The aim is to find the biaxial strain in the (0001) plane at which the density of AgSbTeSe (P3m1) equals 6.54 g/cm³ to within 0.01 g/cm³. I use MACE-MPA-0 calculations carried out with MACE. Only the settings -2, -1, 0, +1 and +2 % could be computed, so the answer has to be chosen from among them.

A first calculation at 0 % results in 6.68 g/cm³.

At this point my result was too high. It is known that stretching a crystal usually lowers its density, so the next setting I chose was +1 %, and it yielded 6.61 g/cm³.

From a linear estimate based on the last two runs, I expect the target near +2.0 %. I run the closest available setting, +2 %, and obtain 6.54 g/cm³.

This matches the target of 6.54 g/cm³ within the tolerance, so I stopped the search after three runs.